The biaxial strain in the (001) plane that gives Ni4Si3Ge (Pm) a chosen volume per atom

The search varies the biaxial strain in the (001) plane until the volume per atom of Ni4Si3Ge (Pm) matches 12.004 Å³ within 0.020 Å³, using LDA in CP2K. Only the settings -2.4, -1.2, 0, +1.2 and +2.4 % are available for this search.

The initial setting is 0 %, and the result is 11.765 Å³. So far the result is too low, and stretching a crystal usually gives it more volume. The next run therefore uses +2.4 % and yields 12.017 Å³.

With this result inside the tolerance, the search concludes after two runs. An interpolation between the runs puts the exact value of 12.004 Å³ near +2.28 %.